We looked for a volume per atom of 15.405 Å³, within 0.800 Å³, among 11 crystals that contain barium. One candidate at a time was calculated with PBEsol in VASP 6.6.1. The table below gives the known mean atomic mass for each candidate.

```
candidate,structure,mean atomic mass (u)
BaCaNb2O6,P4/mmm,45.92
BaW2O6,P-31m,66.78
BaLa2Cu2O6,I4/mmm,58.02
BaS2,I4/mmm,67.15
Ba2TaBiS6,Fm-3m,85.70
Ba4SO3,Pm-3m,78.67
BaSrTiSnO6,Pmmm,48.75
BaMgGe,P4/nmm,78.09
BaBi3,Cu3Au type,191.07
BaSrSn,half-Heusler,114.55
Ba2MnIn2O6,I4/mmm,59.57
```

Among crystals that contain barium, a higher mean atomic mass mostly goes with a larger volume per atom, according to earlier results. We use this to guide the search.

The first candidate was BaCaNb2O6, with a volume per atom of 13.101 Å³.

To raise the result, the next candidate needed a higher mean atomic mass. BaLa2Cu2O6, with 58.02 u, gave 13.796 Å³.

A straight line through the last two results puts the target at a mean atomic mass of about 86.03 u. Of the remaining candidates, Ba2TaBiS6 comes nearest, at 85.70 u, and it gave 26.028 Å³.

From the last two results, a linear estimate puts the target at a mean atomic mass of roughly 61.66 u. Among those left, Ba2MnIn2O6 is nearest with 59.57 u. It yielded 15.209 Å³.

It is therefore the crystal that was looked for. The search required four runs.